## Search over strain along [0001] under uniaxial stress for a target transverse strain in LaLuCO (R3m)

We asked at which strain along [0001] under uniaxial stress the transverse strain of LaLuCO (R3m) reaches 0.4 %, to within 0.1 %, and answered this with PBEsol calculations in GPAW 26.7.0. Runs could be performed only at -3, -1.5, +1.5 and +3 %.

The search begins at −3 %, with a result of 0.9 %.

Our value is too high. We know that a crystal that is stretched in one direction usually shrinks across it, so the next setting to try is +1.5 %, and it yields −0.4 %.

A straight line through the last two runs reaches the target at about −1.3 %. The nearest available setting is −1.5 %, which gives 0.4 %.

That result lies within the tolerance, so the search stops after three runs.

To make the procedure easier to follow, the runs described above are listed here in the order they were made.

```
strain (%)  transverse strain (%)
−3                            0.9
1.5                          −0.4
−1.5                          0.4
```